The goal is a band gap of 1.125 eV for WTe2 (P6_3/mmc), with a tolerance of 0.010 eV. We vary the number of layers and calculate each case with rev-vdW-DF2 in VASP 6.6.1. The choice is restricted. Runs are possible at 1, 2, 3 and 4 layers, and not at values in between.

Our first run is at 4 layers. It yields 0.884 eV. The opening run, at one extreme of the settings, fell short of the target. Because of this, only settings on one side are left. We try 3 layers next and obtain 0.927 eV.

The last step went the right way but not far enough. The next run goes further, to 2 layers, and gives 1.021 eV. We moved in the right direction, but not far enough. So we continue to 1 layer, which gives 1.122 eV. That value is near enough to the target, so we stop after four runs.

The following table sums up the runs. They are listed in the same order as they were performed.

```
layers  band gap (eV)
4               0.884
3               0.927
2               1.021
1               1.122
```